Here 11 elemental crystals are checked one at a time for an elastic constant C44 of 10 GPa, to within 2 GPa, using PET-OMAD-S in UPET 0.3.1.

From earlier calculations, we already know the volume per atom of every candidate. The table lists them.

```
candidate  structure  volume per atom (Å³)
K                bcc                 70.58
Al               fcc                 16.18
Ge               R-3                 20.39
Sc               hcp                 23.63
Rb               bcc                 84.44
Sb            P6/mmm                 28.05
Y                hcp                 31.33
Ag               hcp                 16.64
Os               hcp                 13.88
Ba               fcc                 58.61
As              R-3m                 20.72
```

Earlier results for elemental crystals show that those with a larger volume per atom mostly have a lower elastic constant C44. We use this to choose the next candidate.

First up is Al, with an elastic constant C44 of 43 GPa.

The last result sits above the target. Next comes Y, with its larger volume per atom of 31.33 Å³, and it gives 21 GPa.

Since the result is too high, we turn to Ba, which has a larger volume per atom (58.61 Å³). It gives 10 GPa.

This crystal meets the target, and we stop.